This section searches 12 crystals of two elements for one with a maximum zone-centre phonon frequency without LO shift of 603.5 cm⁻¹. A deviation of 20.0 cm⁻¹ is allowed. Each candidate is calculated separately with PBEsol in Quantum ESPRESSO 7.5. We begin with known values. The following table gives the volume per atom of each candidate from earlier calculations.

| candidate | volume per atom (Å³) |
|---|---|
| CaCu5 (P6/mmm) | 14.4 |
| VPd2 (Immm) | 13.9 |
| CaF2 (rutile) | 15.7 |
| TiN (zinc blende) | 11.8 |
| LiC (Immm) | 11.4 |
| Li2Ag (P6/mmm) | 15.6 |
| BaCl2 (P-62m) | 28.2 |
| TaP (I4_1md) | 15.4 |
| TlI (CsCl type) | 35.2 |
| WN (P6_3/mmc) | 10.0 |
| Hg2Ge (antifluorite) | 23.7 |
| V3Ge (Pm-3n) | 13.0 |

Among crystals of two elements, a larger volume per atom mostly goes with a lower maximum zone-centre phonon frequency without LO shift. This is known from earlier results. It helps us choose the next candidate.

1. For the first run, I chose VPd2. Its calculated maximum zone-centre phonon frequency without LO shift is 232.3 cm⁻¹.
2. This is too low. The next choice is WN, which has a smaller volume per atom of 10.0 Å³. Its result is 613.2 cm⁻¹.

The target of 603.5 cm⁻¹ is met within the tolerance. The search over crystals took two runs.